# Finding the share of Zr replaced by Hf that gives ZrS3 (single layer) a chosen lattice parameter b

We want to find the share of Zr replaced by Hf at which ZrS3 (single layer) has a lattice parameter b of 5.063 Å, give or take 0.002 Å. To find it, we run PBEsol calculations in GPAW 26.7.0. The available settings are limited to 0, 25, 50, 75 and 100 %.

The first calculation is done at 0 %. It comes out at 5.073 Å.

The value from the first run, made at one end of the range of settings, is too high. The remaining candidates all lie on one side of it. Taking 25 % next, we get 5.064 Å.

This lies within the tolerance around the target of 5.063 Å, and the search stops after two runs.